For InS (single layer), the biaxial strain in its plane is to be found at which the mean nearest-neighbour distance equals 2.5798 Å to within 0.0030 Å. The question is answered by calculations with PBE, using GPAW 26.7.0. No settings other than 0, +1.5, +3 and +6 % were considered in the calculations.

At +6 %, the first run yields 2.6111 Å. The next run used +3 %, which gave 2.5781 Å. This setting was chosen on the side indicated by physics, since stretching a crystal usually moves its atoms apart and the preceding value was too high. The target of 2.5798 Å is met at +3 %, with 2.5781 Å, after two runs. Interpolation between the runs places the exact value of 2.5798 Å at about +3.15 %.